**Selection from crystals with the half-Heusler structure on the basis of density**

This memo sets out a search among 9 crystals with the half-Heusler structure for a density of 11.8 g/cm³ within 0.3 g/cm³, calculating one candidate at a time with revTPSS in VASP 6.6.1.

For guidance, the mean atomic mass of each candidate, already known, is tabulated below.

| candidate | mean atomic mass (u) |
|---|---|
| NbCoSb | 91.20 |
| TiPtSi | 90.34 |
| NbNiSi | 59.89 |
| NbCoSi | 59.97 |
| PdPtSi | 109.86 |
| NbFeAs | 74.56 |
| LiAlSi | 20.67 |
| NaLiSe | 36.30 |
| MgPdSb | 84.16 |

The selection draws on earlier results for crystals with the half-Heusler structure, in which a higher mean atomic mass has mostly been accompanied by a higher density. We began with TiPtSi, which gives 9.0 g/cm³. Next comes PdPtSi, chosen for its higher mean atomic mass of 109.86 u because the last result was too low, and it yields 12.0 g/cm³. This is the crystal sought, and the search ends after two runs.